For ZnCd3Te4 (P-43m), we look for the share of Te replaced by Se giving a volume per atom of 31.29 Å³, accepting results within 0.30 Å³. The calculations use r2SCAN+D3(BJ) in the unnamed code. Only the settings 0, 25, 50, 75 and 100 % are available for runs in this workflow.

Starting at 0 % gives a value of 32.87 Å³.
The first run used a setting at the end of the available range, and its result was too high. Only settings on one side therefore remain, and the next to try is 25 %, which gives 31.26 Å³.
As this falls within the tolerance, the search is complete after two runs.